Which of 14 crystals of three elements has a volume per atom of 18.28 Å³, within 1.00 Å³? We calculate the volume per atom with PET-MAD-S 1.6 in UPET, one candidate after another.

Each candidate comes with a known mean atomic mass, collected in the table below.

| candidate | structure | mean atomic mass (u) |
|---|---|---|
| BaSrH4 | P4/mmm | 38.16 |
| ScAuSn | half-Heusler | 120.21 |
| Si3Ge4Sn | Pm | 61.69 |
| CuBiSe2 | R3m | 107.62 |
| In4Sb3P | P-43m | 106.94 |
| Tl2BrCl | P4/mmm | 131.03 |
| MgBeSe2 | R-3m | 47.81 |
| BaClF | P4/nmm | 63.93 |
| K4CdAs2 | R-3m | 59.81 |
| Pb5Te4Se | C2/m | 162.54 |
| Ti2NbN3 | I4/mmm | 38.44 |
| CoBiTe | P2/m | 131.84 |
| Rb2GeF6 | Fm-3m | 39.73 |
| SiCN2 | Pmn2_1 | 17.03 |

The choice follows a trend from earlier results for crystals of three elements: where the mean atomic mass is higher, the volume per atom is mostly larger as well. We begin with SiCN2, which gives 8.91 Å³. The result is too low. A higher mean atomic mass points to BaClF, with 63.93 u, and the calculation gives 23.45 Å³. A straight line through the last two results crosses the target at a mean atomic mass near 47.25 u. We therefore calculate MgBeSe2, whose mean atomic mass of 47.81 u is closest, and get 17.71 Å³. This crystal is the one the search looks for, so it ends here.